# Worked example: tuning the lattice parameter c of ZrIn2S2N2 (P-6m2) through the pressure

Suppose we need ZrIn2S2N2 (P-6m2) with a lattice parameter c of 11.2728 Å, within 0.0100 Å. Which pressure achieves this? Calculations with SevenNet-l3i5 in SevenNet will tell. Calculations are available only at the following settings: 0, 2, 4 and 8 GPa.

The first run, at 0 GPa, gives 11.4123 Å. Physics tells us that pressure usually shortens the lattice parameters. With the current value too high, the search moves to 2 GPa, which gives 11.3411 Å.

From a linear estimate based on the last two results, the target lies near 3.9 GPa. At 4 GPa, the closest setting, the result is 11.2746 Å. We have reached the target of 11.2728 Å within the tolerance, so we stop.